Search among crystals of space group P31m for a target mean nearest-neighbour distance

Of 14 crystals of space group P31m, which reaches a mean nearest-neighbour distance of 1.960 Å, within 0.010 Å? Calculations with r2SCAN+D3(BJ) in VASP answer this, one candidate at a time. The mean atomic mass of each candidate is already known:

| candidate | mean atomic mass (u) |
|---|---|
| Ge2SnPb3P6 | 89 |
| Mg6TeSe5 | 56 |
| PtBi2 | 204 |
| Mg3ICl5 | 42 |
| Ga5InSe9 | 78 |
| Mg6Te5Se | 72 |
| Mg3I5Cl | 83 |
| PtPb2 | 203 |
| Hf3Se5S | 107 |
| Sn3Se5S | 87 |
| GeSn2Pb3P6 | 93 |
| SiGeBi2Te6 | 128 |
| Al3Ga3Sb2As3P | 66 |
| Mg5ZnO6 | 24 |

The choice is guided by earlier results for crystals of space group P31m: a higher mean atomic mass usually comes with a larger mean nearest-neighbour distance.

1. For Al3Ga3Sb2As3P, the first candidate, the mean nearest-neighbour distance is 2.442 Å.
2. The value lies above the target, so Mg5ZnO6 is chosen for its lower mean atomic mass, 24 u. It yields 1.959 Å.

This is within the tolerance, and the search stops at this crystal after two runs.